The search covers 15 point defects in crystals that contain sulfur and seeks a change in volume per atom of -1.49 %, within 0.20 %. Each step is one optB88-vdW calculation in CP2K.

Each candidate's distance to the site's neighbours, as found in earlier calculations, is given in the table.

```
candidate  crystal structure                                                                 defect  mean distance to neighbours (Å)
Hf2TeSeS2                 Pm                                             Ta-doped, cell of 24 atoms                           2.5437
W2TeSe2S                P3m1                                              P-doped, cell of 24 atoms                           2.4312
ReSnS4                 P-6m2                                             Sb-doped, cell of 24 atoms                           2.8311
WMo3Se3S5                 Pm                                             As-doped, cell of 24 atoms                           2.5738
TiS2                I4_1/amd                                             Sb-doped, cell of 24 atoms                           2.6254
NbW2MoS8               P-6m2                                                               12.5% Sb                           3.0385
Pt4Se7S                   Pm                                                               14.3% As                           2.5473
NbMoS4                 P-6m2     Re-doped, +3% biaxial strain in the (0001) plane, cell of 24 atoms                           2.4316
TiSnS4                 P-3m1                                                               6.25% As                           2.6197
WTeS                   P-3m1  As-doped, −2.25% biaxial strain in the (0001) plane, cell of 24 atoms                           2.5813
WS2                 P6_3/mmc                                             Lu-doped, cell of 24 atoms                           2.5491
TaS2                P6_3/mmc                                             Cl-doped, cell of 24 atoms                           2.5992
Cd6Se5S                   Cm                                                                 20% Cl                           2.7985
Sn2TeS3                 P3m1                                             Cl-doped, cell of 24 atoms                           2.8850
Pb2SeS                  R-3m                                              I-doped, cell of 28 atoms                           3.3788
```

Guide: among point defects in crystals that contain sulfur, earlier results link a larger distance to the site's neighbours with a larger change in volume per atom in most cases. For TiSnS4 with 6.25% As, the first candidate, the change in volume per atom is -0.57 %. The value exceeds the target, so the choice moves to a smaller distance to the site's neighbours. Ta-doped Hf2TeSeS2 (2.5437 Å) gives -1.46 %. With this result the target -1.49 % is met, and this crystal is the answer.